This study addressed the pressure required for a volume per atom of 30.230 Å³ in SrSe (rock salt), within 0.100 Å³. The volume per atom was calculated with r2SCAN using GPAW 26.7.0. Only the settings 0, 1, 2 and 4 GPa were available for the calculations.

We started at 0 GPa and obtained 30.855 Å³. The value obtained so far was too high. Since pressure lowers the volume per atom, the search moved to 1 GPa, which gave 30.213 Å³. With this value within the tolerance, the search ended. Interpolating between the runs gave about 0.97 GPa as the setting for exactly 30.230 Å³.